# Dependence of the volume per atom of CsPbF3 (cubic perovskite) on strain along [001] under uniaxial stress

At what strain along [001] under uniaxial stress does the volume per atom of CsPbF3 (cubic perovskite) equal 22.501 Å³ to within 0.010 Å³? This is determined by PBEsol calculations in SIESTA 5.4.2. The set of permitted settings is restricted to -1, -0.5, 0, +0.5 and +1 %.

Run 1: at 0 %, result 22.358 Å³. Present result: too low. Relevant relation: stretching a crystal usually gives it more volume. Next setting: +1 %. Result at +1 %: 22.505 Å³. With this result the target of 22.501 Å³ is reached within the tolerance, and the search stops. An interpolation between the runs puts the setting that gives exactly 22.501 Å³ near +0.973 %.